**Finding the biaxial strain in the (100) plane that gives LaNbSi2O8 (I-4m2) the wanted volume per atom**

The question addressed here is at which biaxial strain in the (100) plane the volume per atom of LaNbSi2O8 (I-4m2) reaches 12.27 Å³, within 0.02 Å³, and calculations with the chgnet package at the CHGNet 0.3.0+D3(BJ) level are used to answer it. In practice this question can only be addressed at 0, +0.8, +1.6 and +2.4 %, since these are the only settings at which runs are possible.

A calculation at 0 % provides the starting value of 12.01 Å³. The result so far was too low, and since stretching a crystal usually gives it more volume, the next run used +1.6 %, which gave 12.27 Å³. Since this meets the target of 12.27 Å³ within the tolerance, the search ended here, having required two runs in all.